For AlN (wurtzite), the aim is to find the share of Al replaced by In at which the mean nearest-neighbour distance comes to 1.98 Å within 0.01 Å. Calculations with r2SCAN, carried out in the unnamed code, settle the matter. Only the settings 0, 16.7, 66.7, 83.3 and 100 % are open to calculation, which means that the value in question has to be located within this fixed set.

At 16.7 %, the starting point, the result is 1.91 Å. Being too low, this calls for a change of setting, but its direction cannot be told from one run. A second run at 66.7 % gives 1.98 Å. This meets the target 1.98 Å within the tolerance, which concludes the search after two runs.